## Finding the biaxial strain in the (001) plane at which K4ZnP2 (C222_1) reaches a target minimum direct gap

The task is to tune the biaxial strain in the (001) plane for K4ZnP2 (C222_1) until its minimum direct gap is 1.38 eV, give or take 0.01 eV. Each run is an r2SCAN calculation in VASP. The setting is limited to a fixed set. It can take 0, +1.5, +3 and +4.5 %, and nothing in between.

The first run is at 0 %. It gives 1.59 eV. The first run used the setting at one end of the range, and its value came out too high. Only settings on one side remain, so +3 % is next. It gives 1.46 eV. Draw a straight line through the last two points. It hits the target near +4.8 %. The next run is at +4.5 % and gives 1.38 eV. The tolerance is met, and no further run is needed.